BiSbTe3 (single layer): adjusting the biaxial strain in its plane to reach a given film height

The task is to find the biaxial strain in its plane at which BiSbTe3 (single layer) has a film height of 7.12 Å, to within 0.01 Å, using calculations with PET-OMAD-S in UPET. The calculations in this exercise can only be run at the following settings: 0, +0.8, +1.6 and +3.2 %.

As a starting point we take 0 %, and the result is 7.40 Å.

Since the first run already sat at an end of the range and came out too high, the search can only move the other way. +1.6 % gives 7.26 Å.

If we draw a straight line through the two most recent results, it meets the target near +3.20 %. We therefore run at +3.2 %, the closest setting we can use, and get 7.13 Å.

This lies within the tolerance of the target, so the search ends here.